Finding the pressure that gives SiC (zinc blende) a chosen mean nearest-neighbour distance

What pressure gives SiC (zinc blende) a mean nearest-neighbour distance of 1.861 Å, within 0.002 Å? PET-OMat-S+D3(BJ) calculations in UPET 0.3.1 provide the answer. The choice is limited to 0, 5, 10 and 15 GPa, since runs are possible only there.

A first run at 0 GPa yields 1.882 Å. The value so far is too high. Since pressure usually brings the atoms closer together, the next setting is 10 GPa, which gives 1.856 Å. Between 0 GPa and 10 GPa the target must be crossed, so 5 GPa comes next. It gives 1.868 Å. The search ends without a match. Settings 5 GPa and 10 GPa are neighbours whose results enclose 1.861 Å, yet both miss the tolerance. The best available is 10 GPa (1.856 Å), and interpolating between the two gives about 7.9 GPa.